A target minimum direct gap of 1.835 eV, with a tolerance of 0.010 eV, is set for ZnPbO2 (P4mm). The required strain along [100] under uniaxial stress is located by calculations with LDA in CP2K. Calculations can be carried out at -3, -2, -1 and 0 % and at no other settings.

The search is started at 0 %, where 1.581 eV is obtained. The first run was made at one end of the available settings, and its value was too low. Only settings on one side remain, so -1 % was run next. It gave 1.612 eV. The change was in the right direction but too small. A further step to -3 % is made and gives 1.833 eV. This is within the tolerance, and the search ends after three runs.

The runs are summarized in the following table in order of execution.

| strain (%) | minimum direct gap (eV) |
|---|---|
| 0 | 1.581 |
| -1 | 1.612 |
| -3 | 1.833 |